**Finding the biaxial strain in the (10-10) plane that gives BiFeO3 (R3c) a target band gap**

Which biaxial strain in the (10-10) plane gives BiFeO3 (R3c) a band gap of 0.87 eV, within 0.01 eV? We address this with PBEsol calculations in VASP. Calculations are available only at -2, -1, 0, +1 and +2 %.

The initial setting is −2 %. It yields 0.72 eV.

Starting from the end of the range gives a value that falls short of the target. All remaining settings lie on one side. The next choice is −1 %, giving 0.78 eV.

We are moving in the right direction. The step was too small, so we try 0 %. The result is 0.83 eV.

A straight line through the last two runs reaches the target near +0.8 %. The nearest available setting is +1 %. It gives 0.87 eV.

With this result inside the tolerance, the search stops.